The question is at which biaxial strain in the (0001) plane the minimum direct gap of Ti5Pt5Si2Ge3 (R3m) reaches 1.31 eV, within 0.01 eV. I answered it with PBEsol calculations in SIESTA. The only settings I can do runs at are -1.2, 0, +1.2 and +2.4 %.

I started at 0 % and got 1.27 eV.

That falls short of the target. With only one run the direction is unknown, so I checked +2.4 %, which gives 1.22 eV.

From a linear estimate on the last two runs, the target should be at about -1.9 %. I went with -1.2 %, the nearest option, and it gives 1.30 eV.

This is close enough to 1.31 eV, so no further runs were needed.